## A search of films with (11-20) faces for a target surface energy

Here we search 11 films with (11-20) faces for one with a surface energy of 1.04 J/m², accepting a deviation of 0.04 J/m². The calculations, made one candidate at a time, use MACE-MPA-0 in MACE.

We start from earlier calculations, which provide the mean nearest-neighbour distance of each candidate. The following table summarizes them.

```json
[
  {"candidate": "CaZn2Sb2(11-20)", "crystal structure": "P-3m1", "film": "6.7 Å", "mean nearest-neighbour distance (Å)": 2.773},
  {"candidate": "BaAl2P2(11-20)", "crystal structure": "P6_3/mmc", "film": "4.0 Å", "mean nearest-neighbour distance (Å)": 2.464},
  {"candidate": "InN(11-20)", "crystal structure": "wurtzite", "film": "3.6 Å", "mean nearest-neighbour distance (Å)": 2.083},
  {"candidate": "Na4HgP2(11-20)", "crystal structure": "R-3m", "film": "7.5 Å", "mean nearest-neighbour distance (Å)": 2.651},
  {"candidate": "GaIn2SbAs2(11-20)", "crystal structure": "P3m1", "film": "6.6 Å", "mean nearest-neighbour distance (Å)": 2.594},
  {"candidate": "TaNbN(11-20)", "crystal structure": "P3m1", "film": "4.7 Å", "mean nearest-neighbour distance (Å)": 2.049},
  {"candidate": "CsIBr2(11-20)", "crystal structure": "R-3m", "film": "9.6 Å", "mean nearest-neighbour distance (Å)": 3.001},
  {"candidate": "TlBiSe2(11-20)", "crystal structure": "R-3m", "film": "10.8 Å", "mean nearest-neighbour distance (Å)": 2.957},
  {"candidate": "Ga5AsP4(11-20)", "crystal structure": "R3m", "film": "3.9 Å", "mean nearest-neighbour distance (Å)": 2.330},
  {"candidate": "SrCd2SbP(11-20)", "crystal structure": "P3m1", "film": "9.0 Å", "mean nearest-neighbour distance (Å)": 2.793},
  {"candidate": "LiOsO3(11-20)", "crystal structure": "R-3c", "film": "7.6 Å", "mean nearest-neighbour distance (Å)": 1.876}
]
```

It helps to know a trend seen in earlier results for films with (11-20) faces: a larger mean nearest-neighbour distance usually comes with a lower surface energy. We rely on this trend when picking candidates. We begin with TlBiSe2(11-20). Its surface energy comes out as 0.33 J/m². The result lies below the target. We therefore turn to GaIn2SbAs2(11-20), which has a smaller mean nearest-neighbour distance of 2.594 Å, and obtain 0.39 J/m². Because this is too low, the next run is for InN(11-20), a crystal with a smaller mean nearest-neighbour distance (2.083 Å). It yields 1.01 J/m². This crystal meets the target within the tolerance, which concludes the search.